### Crystals of space group P3m1 screened for a target mean nearest-neighbour distance

This search covers 9 crystals of space group P3m1. The goal is a mean nearest-neighbour distance of 1.833 Å, within 0.010 Å. Candidates are calculated one at a time with PBEsol in GPAW. Each candidate comes with a known mean atomic mass. Here are the values.

| candidate | mean atomic mass (u) |
|---|---|
| AlGaIn2As4 | 78.25 |
| AlIn2Sb2As | 95.84 |
| Zn8TeS7 | 54.69 |
| Rh3Ru7 | 101.62 |
| Al2InP3 | 43.62 |
| CdSiN2 | 42.13 |
| CaGaAgSb2 | 92.24 |
| Ga2InSb3 | 103.26 |
| YAuS2 | 87.50 |

Earlier data on crystals of space group P3m1 help here. In these, the mean nearest-neighbour distance is mostly larger where the mean atomic mass is higher. This tells us which candidate to try.

We start with AlIn2Sb2As. The result is 2.634 Å. We are above the target. Next is CdSiN2, with a lower mean atomic mass of 42.13 u. Its result is 1.832 Å. The tolerance is met. We have found the crystal we were looking for.